Strain normal to the plane of Na (bcc) as a function of biaxial strain in the (110) plane

The aim is to find the biaxial strain in the (110) plane for which Na (bcc) has a strain normal to the plane of -0.8 %, to within 0.1 %. Calculations with PET-MAD-S 1.6, carried out in UPET, serve this purpose. The set of permitted settings comprises -1, -0.5, +0.5 and +1 % and nothing beyond these.

An initial calculation at +0.5 % yields -0.4 %. The result so far is too high. The relation that a crystal that is stretched in a plane usually gets thinner across it determines the side on which the search continues, and the calculation at +1 % yields -0.8 %. The target is thereby reached within the tolerance, and the search closes after two runs.